At which thickness of a film with (11-20) faces does the work function of TiMoN2 (P-6m2) reach 3.865 eV, within 0.007 eV? Calculations with LDA in SIESTA 5.4.2 are used to find out. Before these calculations, the crystal structures were relaxed with PBEsol. Runs can be done only at 4.3, 5.7, 7.1 and 8.5 Å, and at no other settings.

The search opens with a run at 8.5 Å. The result is 4.012 eV. Run one used an extreme setting, and its value was too high. That leaves settings on one side only, and 5.7 Å comes next, giving 3.960 eV. That moved in the right direction, though not far enough. Going on to 4.3 Å gives 3.864 eV. That falls within tolerance, which finishes the search in three runs.

For reference, the runs described so far are collected below in the order in which they were made.

| thickness (Å) | work function (eV) |
|---|---|
| 8.5 | 4.012 |
| 5.7 | 3.960 |
| 4.3 | 3.864 |